# The maximum atomic spin moment of MnFe2Co2 (Fmmm) as a function of biaxial strain in the (001) plane

At which biaxial strain in the (001) plane does the maximum atomic spin moment of MnFe2Co2 (Fmmm) come to 2.31 μB, within 0.01 μB? We answer this with calculations using PBEsol in FLEUR. Before these calculations, the structures were relaxed with a different method, PBE. Calculations were possible only at -3, -2, -1 and 0 %.

The first run, at 0 %, gives 2.34 μB. Our first run used the outermost setting there is, and the value it gave is too high. That leaves just one side to explore, so we move on to -2 %, which yields 2.28 μB.

From the last two runs, a linear estimate gives about -1.0 %. We take the nearest available setting, -1 %, and obtain 2.31 μB. That is close enough to the target of 2.31 μB, and the search stops after three runs.